**Selecting among films that contain cadmium by electron affinity**

This section follows a search through 17 films that contain cadmium for an electron affinity of 4.583 eV, with a tolerance of 0.030 eV, where each candidate was calculated in turn with PBE in PySCF 2.15.1. Each structure entered these calculations after a prior relaxation with PBEsol. Previous calculations supply the band gap for all candidates, listed in the table that follows.

| candidate | crystal structure | film | band gap (eV) |
|---|---|---|---|
| CdHgTeS(11-20) | – | 8 Å, Te at the surface | 1.6 |
| Ba2CdAs2(100) | Cmc2_1 | 6.8 Å | 0.7 |
| CdHg2Te3(010) | – | 14 Å, Te at the surface | 0.8 |
| CdS(11-20) | wurtzite | 6.2 Å | 2.1 |
| Cd2PCl(11-20) | P3m1 | 6.5 Å | 1.3 |
| CdHg2Te2Se(010) | – | 14 Å, Se at the surface | 0.5 |
| CdHg2Te2S(010) | – | 14 Å, S at the surface | 0.3 |
| HgCdSe2(11-20) | P3m1 | 6.5 Å | 1.5 |
| CdHgS2(11-20) | R3m | 8.3 Å | 1.2 |
| CdHgSeS(11-20) | – | 8 Å, Se at the surface | 1.5 |
| CdAs(010) | Pbca | 11.7 Å | 0.5 |
| Cd3Te2S(10-10) | – | 12 Å, S at the surface | 1.1 |
| Cd2TeS(11-20) | P3m1 | 6.5 Å | 1.9 |
| CdTe(110) | zinc blende | 13.9 Å | 1.3 |
| ZnCdHgSe3(11-20) | P3m1 | 4.2 Å | 1.8 |
| Cd3Te2Se(10-10) | – | 12 Å, Se at the surface | 1.3 |
| Cd2SeS(11-20) | – | 8 Å, Se at the surface | 1.9 |

Earlier results for films that contain cadmium show that those with a larger band gap mostly have a smaller electron affinity, and this guided the choice of candidates.

1. For CdS(11-20), the first candidate, the calculated electron affinity is 3.858 eV.
2. As the result falls short of the target, Cd2PCl(11-20), with a smaller band gap of 1.3 eV, is calculated next and gives 4.116 eV.
3. The value is too low, which points to a crystal with a smaller band gap, and CdHg2Te3(010), whose band gap is 0.8 eV, yields 4.168 eV.
4. Since the result lies below the target, the next candidate has a smaller band gap. It is CdHg2Te2S(010), at 0.3 eV, and it gives 4.896 eV.
5. Being too high, the result leads to Ba2CdAs2(100), a candidate with a larger band gap of 0.7 eV. Its calculation gives 2.689 eV.
6. Being too low, the result leads to CdHg2Te2Se(010), a candidate with a smaller band gap of 0.5 eV. Its calculation gives 4.590 eV.

That matches 4.583 eV within the tolerance, so this crystal is the one being looked for.